Using VASP with PBEsol, runs for Mg2Zn3O5 (R3m) at different values of biaxial strain in the (11-20) plane are made until the mean nearest-neighbour distance comes within 0.001 Å of 1.959 Å. We can run at -2.25, -1.5, -0.75 and 0 %, with nothing in between.

A first run is made at 0 % and gives 1.972 Å. Result too high at this point. It is known that stretching a crystal usually moves its atoms apart. Following that, -0.75 % was tried and gave 1.966 Å.

A straight line through the last two runs reaches the target near -1.62 %. The nearest available setting is -1.5 %, which gives 1.961 Å. Still short of the target, though the direction was right. Next is -2.25 %, with 1.956 Å. Search ends without a match. The target of 1.959 Å lies between the results for -2.25 % and -1.5 %, which are neighbouring settings, but neither is within tolerance. Closest is -1.5 % at 1.961 Å. A straight line between the two results reaches the target at about -1.80 %.